For LiAgO (half-Heusler), the goal is a volume per atom of 12.583 Å³, with a tolerance of 0.100 Å³. The setting to vary is the pressure, and each run is a PBE calculation in CP2K. The available runs cover 0, 5, 10 and 20 GPa and nothing in between.

Starting from 0 GPa, the calculation gives 13.313 Å³.
So far the result is too high, and pressure lowers the volume per atom. That points the search toward 10 GPa, where the value becomes 11.957 Å³.
Treating the change between the last two runs as linear, we expect the target near 5.4 GPa. The run at 5 GPa, the nearest available, gives 12.537 Å³.
The value meets the target of 12.583 Å³ within the tolerance. The search is complete after three runs.